For GaIn4AsP4 (Cm), the question was which biaxial strain in the (001) plane would bring the density to 4.631 g/cm³, within 0.010 g/cm³. Runs with SevenNet-l3i5 in SevenNet were made to settle it. Runs could be carried out only at -2, -1, 0, +1 and +2 %, so the search was restricted to these settings.

We began at +1 % and obtained 4.611 g/cm³. The result so far was too low. Since stretching a crystal usually lowers its density, the next run used 0 %, which gave 4.667 g/cm³. No setting met the target. The results for 0 % and +1 %, two neighbouring settings, bracketed 4.631 g/cm³, but both lay outside the tolerance. The nearest was +1 % at 4.611 g/cm³, and linear interpolation between them put the target at roughly +0.6 %.